The question is which of 10 crystals of three elements reaches a mean nearest-neighbour distance of 2.82 Å within 0.04 Å. Calculations with vdW-DF in SIESTA address one candidate at a time.

The mean atomic mass of each candidate is already known:

```
candidate         structure  mean atomic mass (u)
ZrTa3C4                R-3m                 85.26
WMoO6                  P4mm                 46.97
YTaO4                  C2/c                 55.64
CaSnO3     cubic perovskite                 41.36
MgTiO3                 P4mm                 24.03
Rb2PdBr6              Fm-3m                 84.09
PbTiO3     cubic perovskite                 60.61
TiCu2Mo              Pmn2_1                 67.73
CaMoO3     cubic perovskite                 36.80
MgCdTe2                P3m1                 97.98
```

The choice relies on earlier results for crystals of three elements: where the mean atomic mass is higher, the mean nearest-neighbour distance is mostly larger.

The search begins with TiCu2Mo, which gives 2.63 Å.

That is too low. Next comes a crystal with a higher mean atomic mass: Rb2PdBr6, at 84.09 u. It gives 2.83 Å.

This is the crystal that was sought. The search ends.